At which biaxial strain in the (001) plane does the band gap of SiO2 (Imma) reach 6.401 eV, within 0.005 eV? We answer this with PBEsol+D3(BJ) calculations in GPAW. Geometries come from an earlier relaxation with PBEsol. Calculations are available only at 0, +0.75, +1.5 and +2.25 %.

A first calculation at 0 % yields 6.465 eV. The opening run at an extreme setting came out too high, which leaves settings on one side only. At +1.5 %, the value is 6.404 eV. This meets the target of 6.401 eV within tolerance, ending the search after two runs.